### Matching a wanted longitudinal speed of sound within crystals that contain iron

Which of 11 crystals that contain iron has a longitudinal speed of sound of 8.0 km/s, within 0.1 km/s? We calculate the longitudinal speed of sound one candidate at a time with MACE-MPA-0 in MACE.

Values of the mean nearest-neighbour distance from earlier calculations are available for all candidates and appear in the table that follows.

```
candidate    structure  mean nearest-neighbour distance (Å)
Fe5CuRh4          P4/m                               2.5743
Fe3Co2Pt         P-3m1                               2.4888
Fe3CoB4             Pm                               1.9569
Fe3Ni2AgPt6       C2/m                               2.6682
Ba3FeN3         P6_3/m                               2.2001
V3FeSi4             R3                               2.3855
Zr2FePt3          R-3m                               2.7194
FeNiPt2           Pmmm                               2.6625
FeSeS           Pmn2_1                               2.2692
AlGaFe2         P4/mmm                               2.4988
ScFe5           P6/mmm                               2.4947
```

Earlier results for crystals that contain iron show that those with a larger mean nearest-neighbour distance mostly have a lower longitudinal speed of sound, and this guided the choice of candidates.

Starting with Zr2FePt3, the calculated longitudinal speed of sound is 4.8 km/s.

Since the result lies below the target, we turn to a crystal with a smaller mean nearest-neighbour distance, namely Ba3FeN3 (2.2001 Å), which yields 3.8 km/s.

Against the rule of thumb, the step to Ba3FeN3 moved the result away from the target. The mean nearest-neighbour distance is therefore not all that matters, and we carry on. To raise the result, we choose a crystal with a smaller mean nearest-neighbour distance, Fe3CoB4 at 1.9569 Å, which gives 8.0 km/s.

Since this result lies within the tolerance, the crystal is the one sought, and no further candidates were needed.